**Searching among crystals of space group R-3c that contain oxygen for a wanted band gap**

I tried to identify which of 10 crystals of space group R-3c that contain oxygen has a band gap matching 7.33 eV within 0.08 eV. For this I ran r2SCAN calculations in VASP 6.6.1, one candidate at a time. All structures were taken from an earlier relaxation with LDA.

The candidates and their known mean atomic mass are given in the following table.

```
candidate  mean atomic mass (u)
LiNO3                     13.79
Sr3W2O9                   55.32
Sr3Te2O9                  47.29
LiNbO3                    29.57
Al2O3                     20.39
LiBiO3                    52.78
Sr3Mo2O9                  42.77
LiTaO3                    47.18
In2O3                     55.53
Ga2O3                     37.49
```

My choice was guided by a trend in earlier results for crystals of space group R-3c that contain oxygen: those with a higher mean atomic mass mostly have a smaller band gap.

For Sr3W2O9, the first candidate, I got a band gap of 3.73 eV. The value was too low. I therefore picked Al2O3, with a lower mean atomic mass of 20.39 u, and got 7.33 eV. That meets the target of 7.33 eV within the tolerance, so this is the crystal I wanted, found after two runs.